Finding the right pressure for a target mean nearest-neighbour distance of Ba2HfTiO6 (P4/mmm)

For Ba2HfTiO6 (P4/mmm), which pressure brings the mean nearest-neighbour distance to 2.166 Å, give or take 0.003 Å? We find out by running CHGNet 0.3.0 in the chgnet package. Only the settings 0, 3, 6, 9 and 12 GPa can actually be computed here.

We start at 0 GPa and get 2.205 Å. We are too high at the moment. Recall that pressure usually brings the atoms closer together. Following that, we try 3 GPa next, which gives 2.190 Å. The last two runs, joined by a straight line, point to roughly 7.8 GPa. We take 9 GPa, the nearest option, which gives 2.165 Å. That meets the target, so we stop after three runs.

For reference, every run from this section is collected in the following table, from first to last.

| pressure (GPa) | mean nearest-neighbour distance (Å) |
|---|---|
| 0 | 2.205 |
| 3 | 2.190 |
| 9 | 2.165 |